The question here is simple: which pressure gives HfVSi4 (Amm2) a density of states near the Fermi level of 0.558 states/eV per atom, to within 0.005 states/eV per atom? We answer it step by step with PBEsol calculations in VASP 6.6.1. These calculations start from crystal structures that had been relaxed with another method, namely PBE. Only the following settings are available for the runs: 0, 5, 10 and 20 GPa.

Our first calculation is at 0 GPa. The result is 0.607 states/eV per atom.

Our first run sat at one end of the range of settings, and the value it gave was too high. The only way forward is towards the other end, so we try 10 GPa next and obtain 0.555 states/eV per atom. This lies within the tolerance, so the search is finished after two runs.